Calculations with PET-OMAD-S in UPET, carried out for one candidate at a time, are used to find which of 12 crystals of two elements has a linear thermal expansion coefficient at 300 K of 19.3 ×10⁻⁶/K within 0.6 ×10⁻⁶/K.

The table below lists the bulk modulus of each candidate, taken from earlier calculations.

```
candidate    structure  bulk modulus (GPa)
HfCd            P4/nmm               82.79
SnC           wurtzite              124.73
InNi         CsCl type              125.73
OsSi             P2_13              198.78
TaAs            I4_1md              178.77
Cu3Ir       Cu3Au type              195.34
Y2O3             P-3m1              147.41
SnSb         rock salt               54.73
Hf2Cd           I4/mmm               83.23
LaAl2      cubic Laves               61.56
YAg          CsCl type               67.75
ZnNi            P4/mmm              160.76
```

Among crystals of two elements, a higher bulk modulus has in earlier results mostly gone together with a smaller linear thermal expansion coefficient at 300 K, and the selection follows this relation. The first candidate is Hf2Cd, with a linear thermal expansion coefficient at 300 K of 25.0 ×10⁻⁶/K. Since the result is too high, InNi is chosen next for its higher bulk modulus (125.73 GPa). Its calculation yields 19.6 ×10⁻⁶/K. The result matches the target of 19.3 ×10⁻⁶/K within the tolerance, so this is the crystal that was looked for.